Calculations with rev-vdW-DF2 in VASP tell us at which share of Se replaced by S the density of ZrSe2 (CdI2 type) equals 5.27 g/cm³ within 0.08 g/cm³. The available runs use 0, 25, 50, 75 and 100 %, and nothing lies in between.

Starting at 50 %, we find 4.69 g/cm³. This is too low, and a single run does not show which way to go. A second run at 100 % gives 3.84 g/cm³. A linear estimate from the last two runs puts the target near 16 %. We run the nearest available setting, 25 %, and obtain 5.09 g/cm³. Still not far enough, so the search moves further to 0 %, which gives 5.48 g/cm³. The target of 5.27 g/cm³ lies between the results for 0 % and 25 %, two neighbouring settings, but neither result falls within the tolerance. The closest is 25 %, with 5.09 g/cm³. A straight line between the two results reaches the target at about 13 %.

The following table collects all the runs from this section in the order of calculation.

| share replaced (%) | density (g/cm³) |
|---|---|
| 50 | 4.69 |
| 100 | 3.84 |
| 25 | 5.09 |
| 0 | 5.48 |